Task: find the pressure at which the volume per atom of FePd (CsCl type) reaches 12.83 Å³, within 0.02 Å³. Calculations with EAM in LAMMPS 22 Jul 2025 answer this. The available settings are 0, 1.5, 3 and 4.5 GPa, and nothing in between can be run.

A first calculation at 1.5 GPa returns 13.03 Å³. Current value: too high. It is known that pressure lowers the volume per atom. Accordingly, 4.5 GPa comes next and gives 12.82 Å³.

Here the search ends, since the result is within the tolerance. Exactly 12.83 Å³ lies at about 4.36 GPa, interpolating between runs.